Using VASP 6.6.1 with r2SCAN, a series of runs is made to locate the strain along [0001] under uniaxial stress at which the mean nearest-neighbour distance of MoN (P6_3/mmc) matches 2.1704 Å to within 0.0006 Å. Calculations can be run only at the following settings: 0, +0.8, +1.6 and +2.4 %.

The first run, at 0 %, gives 2.1591 Å.

The value so far is too low. Since stretching a crystal usually moves its atoms apart, the next setting lies on the side this indicates, and +1.6 % gives 2.1665 Å.

On a linear estimate from the two most recent runs, the target lies near +2.44 %. A run at +2.4 %, the nearest available setting, gives 2.1704 Å.

The target is reached to within tolerance, and the search ends.